Screening crystals of space group Pmm2 that contain oxygen for a target band gap

To find which of 8 crystals of space group Pmm2 that contain oxygen reaches a band gap of 2.42 eV within 0.05 eV, candidates are calculated in turn with RPBE in SIESTA. All crystals were first relaxed with PBE, and the calculations were then performed on the relaxed structures.

For all candidates, the mean atomic mass is known in advance, as shown below.

| candidate | mean atomic mass (u) |
|---|---|
| Zr2HfSiO8 | 43 |
| Ta2O5 | 63 |
| Zr2HfGeO8 | 47 |
| Ba2HfTiO6 | 60 |
| HfTiPb2O6 | 74 |
| AlGaCo2Ag2O6 | 44 |
| Zr2HfTiO8 | 45 |
| Ba2TiSnO6 | 54 |

Among crystals of space group Pmm2 that contain oxygen, a higher mean atomic mass has mostly gone together with a larger band gap in earlier results, and the search uses this as a guide.

Starting with Ta2O5, we obtain 1.92 eV.

The result lies below the target, so the next choice is HfTiPb2O6, with a higher mean atomic mass of 74 u. This gives 2.38 eV.

That value is close enough to the target of 2.42 eV, so this crystal is the one sought.